# Required biaxial strain in the (0001) plane for a given volume per atom of WSeS (P-6m2)

I want to know at what biaxial strain in the (0001) plane the volume per atom of WSeS (P-6m2) comes to 19.0 Å³, within 0.1 Å³, and I determine this from PBE+D3(BJ) calculations run in GPAW 26.7.0. Only the following settings can be run: 0, +1.5, +3 and +4.5 %.

A first calculation at 0 % yields 18.6 Å³. The value so far is too low. Since stretching a crystal usually gives it more volume, I moved to +3 %, which gave 19.5 Å³. The straight line through the last two results meets the target at about +1.3 %. At +1.5 %, the closest setting, the result is 19.0 Å³. The result is within tolerance of the target, so no further runs are needed. Total: three runs.